Let us ask at what share of Mn replaced by W the lattice parameter a of MnB2 (R-3m) equals 5.206 Å, allowing a tolerance of 0.010 Å. The answer comes from calculations with SevenNet-l3i5, made in SevenNet 0.13.0. For this question the available settings are 0, 50, 75 and 100 %, and the answer must be drawn from among them.

The search starts at 0 %, where the calculation gives 4.995 Å. A value that is too low at the very edge of the range leaves only one side to search. Of the settings on that side, 50 % comes next. It gives 5.156 Å. A linear estimate from the last two runs places the target near 66 %. We take the nearest available setting, 75 %, and obtain 5.201 Å. This is close enough to the target, and no further run is needed.